### Searching among crystals that contain scandium for a crystal with a chosen formation energy

Which of 9 crystals that contain scandium has a formation energy of -2.996 eV/atom, to within 0.100 eV/atom? The formation energy is calculated for one candidate after another with PBE in GPAW 26.7.0.

Listed here is mean nearest-neighbour distance for the candidates, as found in earlier calculations.

```
candidate              mean nearest-neighbour distance (Å)
ScAl2 (cubic Laves)                                   2.84
ScAuSn (half-Heusler)                                 2.82
Rb2ScInF6 (Fm-3m)                                     2.35
Sc3Cu2Ru (P-3m1)                                      2.77
ScHf3 (P6_3/mmc)                                      3.14
KScSn2O6 (Pmm2)                                       2.09
ScCuSe2 (I-42d)                                       2.50
ScNbO4 (P-4m2)                                        2.01
KScHg2F8 (Cm)                                         2.13
```

In earlier results for crystals that contain scandium, mean nearest-neighbour distance and formation energy mostly rise together: a larger mean nearest-neighbour distance goes with a higher formation energy. This guides the choice.

1. For the first candidate, Sc3Cu2Ru, the formation energy comes out at -0.401 eV/atom.
2. Since the result is too high, ScNbO4 is chosen next for its smaller mean nearest-neighbour distance of 2.01 Å, and it gives -2.950 eV/atom.

With this result the crystal that was looked for has been found.